The question addressed here is which strain along [001] under uniaxial stress yields a volume per atom of 32.90 Å³ for Ba3Sn2As4 (P2_1/c), within 0.03 Å³. It is answered by PET-MAD-S 1.6+D3(BJ) calculations in UPET 0.3.1. The settings accessible to the calculations are restricted to 0, +1.2, +2.4 and +3.6 %.

The initial run is performed at 0 % and gives 32.73 Å³. The last value was found to be too low. This points to the side of +2.4 %, because stretching a crystal usually gives it more volume, and a value of 33.06 Å³ was obtained with that setting. The straight line through the two latest values crosses the target at roughly +1.2 %. Accordingly, +1.2 % is chosen as the nearest available setting, and 32.89 Å³ is obtained. The target value, 32.90 Å³, is thus reached within the tolerance, and the search was stopped.